The question is which of 15 crystals that contain tantalum has a density of 13.8 g/cm³, within 0.3 g/cm³. We calculate the density one candidate at a time, with PBE in CP2K 2026.2. The mean atomic mass is already known for each candidate, as listed below.

```
candidate,mean atomic mass (u)
TaAl2Ru (I-4m2),84
TaNbMoP3 (P-6),77
TaGaGeC (R3m),84
HfTi2Ta2N5 (R3m),71
HfTaCN (R3m),96
Ta5Ge3 (I4/mcm),140
ZrTaSi2 (P2_1/m),82
ScTaO4 (P-4m2),48
TaVMoSi6 (P2),55
TiTa5C6 (Pmmm),85
TiTaC2 (Pmm2),63
RbLiTa2O6 (Pmm2),55
Ta2AlCu (P4/mmm),113
TaIr3 (Cu3Au type),189
TaO2F (P4/mmm),58
```

Earlier results for crystals that contain tantalum show that those with a higher mean atomic mass mostly have a higher density, and this guides the choice.

For TiTa5C6, the first candidate, the density is 12.9 g/cm³.

Since the value is too low, we pick a candidate with a higher mean atomic mass. That is HfTaCN, at 96 u, which yields 14.1 g/cm³.

That matches the target of 13.8 g/cm³, so this crystal is the one sought.